Exercise: which of 10 crystals of space group P6/mmm has an elastic constant C11 of 289.08 GPa, within 10.00 GPa? The elastic constant C11 is calculated one candidate at a time with SevenNet-l3i5 in SevenNet.

The formation energy of each candidate is known from earlier calculations and is listed below.

```
candidate  formation energy (eV/atom)
SrHfCu10                        -0.03
MgCo6Si6                        -0.48
MgFeB4                          -0.21
Ni3CuSn2                        -0.07
TiB2                            -1.08
TiCo6Si6                        -0.59
NbMoB4                          -0.49
Ni3AuSn2                        -0.13
ZrRu3B2                         -0.49
LaCo3Si2                        -0.66
```

Among crystals of space group P6/mmm, a higher formation energy mostly goes with a lower elastic constant C11, according to earlier results. The search uses this rule.

The first run concerns Ni3CuSn2 and gives 154.44 GPa. This is too low, so a crystal with a lower formation energy is tried next: MgCo6Si6, whose formation energy is -0.48 eV/atom. It gives 270.58 GPa. Drawing a straight line through the last two points gives a target formation energy of about -0.55 eV/atom. The candidate closest to this is TiCo6Si6, with -0.59 eV/atom. It yields 289.04 GPa. The condition is satisfied, and the search is complete after three runs.